BC2N (Pmm2): finding the share of N replaced by P that gives a chosen mean nearest-neighbour distance

We seek the share of N replaced by P at which the mean nearest-neighbour distance of BC2N (Pmm2) comes to 1.70 Å, within 0.01 Å. Each run is a calculation with PBEsol in the unnamed code. The available runs are limited to 0, 33.3, 66.7 and 100 %.

The search starts at 33.3 %, where the value is 1.59 Å. With the value below the target, a probe at 66.7 % follows. It returns 1.64 Å. The direction was right, but the step was too short. At 100 %, further along, the value is 1.70 Å. This value is close enough to the target of 1.70 Å. No further run is needed.